Runs with PBE in the unnamed code determine at which share of As replaced by Sb the maximum zone-centre vibration frequency of AlInAsP (Pmm2) comes to 381.9 cm⁻¹, within 1.0 cm⁻¹. The settings open to calculation are 0, 33.3, 66.7 and 100 %, and no others.

Starting at 33.3 % gives 397.0 cm⁻¹. Too high. With one run the direction is unknown, so a second run is made at 66.7 %: 390.0 cm⁻¹.

Going further, to 100 %, gives 382.3 cm⁻¹. That is close enough to the target, so the search stops here.